The question is at which pressure the lattice parameter a of SrCaTi2O6 (P4/mmm) reaches 3.877 Å, within 0.003 Å. It is answered by PBE calculations in Quantum ESPRESSO. Runs may be carried out at 0, 2.5, 5 and 7.5 GPa, and at no other settings.

The first run is made at 0 GPa, and 3.912 Å is obtained.

It is known that pressure usually shortens the lattice parameters. With the current value too high, the search was therefore moved to 5 GPa, which gave 3.876 Å.

This result is accepted, as it falls within the tolerance of the target. The search required two runs.

Between the runs, interpolation gives about 4.86 GPa for exactly 3.877 Å.